### The density of ZrRuSi (P-62m) as a function of pressure: work so far

Using PBEsol in GPAW 26.7.0, we search for the pressure that brings the density of ZrRuSi (P-62m) to 7.99 g/cm³, accepting any result within 0.02 g/cm³. The calculations can be done at 0, 3, 6 and 12 GPa and at no other settings.

The search begins at 0 GPa, with a result of 7.83 g/cm³. Our current value was too low. Physics helps here: pressure raises the density. That fixes the side of the next setting, 3 GPa, and the run there gave 7.94 g/cm³. We are closer but not there yet, so we continued in the same direction to 6 GPa. It gives 8.05 g/cm³. No available setting meets the tolerance. The neighbours 3 GPa and 6 GPa bracket the target of 7.99 g/cm³, yet both miss it. Of the two, 3 GPa comes closest with 7.94 g/cm³, and interpolating linearly between them puts the target near 4.4 GPa.